# Search over pressure for a target volume per atom of AlAgSe2 (I-42d)

Calculations with GPAW at the PBE level are used to find the pressure at which AlAgSe2 (I-42d) has a volume per atom of 23.6 Å³ ± 0.2 Å³. No runs are provided outside the set 0, 1.5, 3 and 6 GPa.

At 0 GPa, the first calculation yields 25.3 Å³. Value so far: too high. Physically, pressure lowers the volume per atom. The search therefore moves to 3 GPa, with the result 24.0 Å³. The previous step was too small. Going further, to 6 GPa, gives 23.1 Å³. No setting reaches the target. 3 GPa and 6 GPa are neighbouring settings whose results bracket 23.6 Å³, but neither lies within the tolerance. The closest is 3 GPa, with 24.0 Å³. Linear interpolation between the two results reaches 23.6 Å³ at about 4.3 GPa.